We are given 9 crystals of four elements and wish to find one whose band gap lies within 0.20 eV of 6.57 eV. The band gap is computed for a single candidate at a time, with mBEEF in VASP. It should be borne in mind that the atomic positions and cell shapes come from a prior relaxation with r2SCAN.

The mean atomic mass of each candidate is already known and is given in the table below.

```
candidate          mean atomic mass (u)
InCuSeS (C2)                       72.3
Sc2AlInN4 (Cm)                     36.0
InCuSeS (Cc)                       72.3
Al2In2As3P (Amm2)                  67.4
LiInSi2O6 (C2/c)                   27.4
CsP2H5O8 (P-1)                     20.5
B5SbP2N2 (R3m)                     26.6
In5SbP2N2 (R3m)                    78.6
Zn2Cd2TeS3 (R3m)                   72.4
```

We are guided by earlier results for crystals of four elements: within this group, a higher mean atomic mass mostly goes with a smaller band gap.

The search opens with Sc2AlInN4, which gives 1.82 eV. The target has not been reached, and so the next choice is CsP2H5O8, with a lower mean atomic mass (20.5 u). This gives 6.52 eV. This is the crystal we were looking for, so the search ends here.